This search looks for the biaxial strain in the (010) plane at which the minimum direct gap of Si3GeO8 (C2/m) equals 5.35 eV, to within 0.01 eV. All runs are done with HSE06 in VASP. The structures come from an earlier relaxation with PBE. The available settings are 0, +0.75, +1.5 and +2.25 %, and no others can be run.

The first setting is +1.5 %, and it gives 5.42 eV. Too high so far. To learn the direction, a second run is made at +0.75 %, giving 5.49 eV. A straight line through the last two runs reaches the target at about +2.25 %. The nearest available setting is +2.25 %, which gives 5.35 eV. That meets the target within the tolerance, so the search finishes with three runs.